This part records a search among 10 films with (10-10) faces for a surface energy of 2.436 J/m², within 0.090 J/m². Each candidate was calculated on its own with PBE in GPAW 26.7.0. The table below lists the mean nearest-neighbour distance of each candidate, taken from earlier calculations.

| candidate | crystal structure | film | mean nearest-neighbour distance (Å) |
|---|---|---|---|
| NbVC2(10-10) | R-3m | 3.5 Å | 2.0368 |
| AlCu(10-10) | R-3m | 4.8 Å | 2.4938 |
| Ti2CrN3(10-10) | P-3m1 | 7.8 Å | 1.9445 |
| AlP(10-10) | wurtzite | 10.0 Å | 2.3367 |
| AlAuO2(10-10) | P6_3/mmc | 12.7 Å | 1.9711 |
| CdTe(10-10) | wurtzite | 8.1 Å | 2.7828 |
| Cs3NbAl2C3(10-10) | P-62m | 5.4 Å | 2.3877 |
| AlIn5N6(10-10) | P31m | 10.5 Å | 2.0402 |
| Zr2CN(10-10) | R-3m | 3.8 Å | 2.1401 |
| GaInBiI(10-10) | P6_3mc | 13.2 Å | 2.9612 |

In my earlier results for films with (10-10) faces, those with a larger mean nearest-neighbour distance mostly have a lower surface energy. I used this to guide the choice, but only within films with (10-10) faces.

1. I calculated CdTe(10-10) first. The result was 0.176 J/m².
2. That is too low, so I moved to a crystal with a smaller mean nearest-neighbour distance: AlAuO2(10-10), at 1.9711 Å. It gave 0.836 J/m².
3. The result was below the target, so the next run was Ti2CrN3(10-10), with its smaller mean nearest-neighbour distance of 1.9445 Å. It gave 2.475 J/m².

Since this result is within the tolerance, I stopped here. This is the crystal the search was for.